**Adjusting pressure to reach a target volume per atom for Al2In2Sb3As (Imm2)**

This section describes a search for the pressure at which the calculated volume per atom of Al2In2Sb3As (Imm2) equals 24.758 Å³ within 0.040 Å³. All runs used r2SCAN as implemented in the unnamed plane-wave code. Runs are available at 0, 0.5, 1 and 2 GPa and at no other settings.

Starting at 0 GPa, we obtain 25.029 Å³. Because pressure lowers the volume per atom, a result that is too high points towards 0.5 GPa. The calculation at that setting gives 24.774 Å³. With the target of 24.758 Å³ now matched within the tolerance, the search ends after two runs.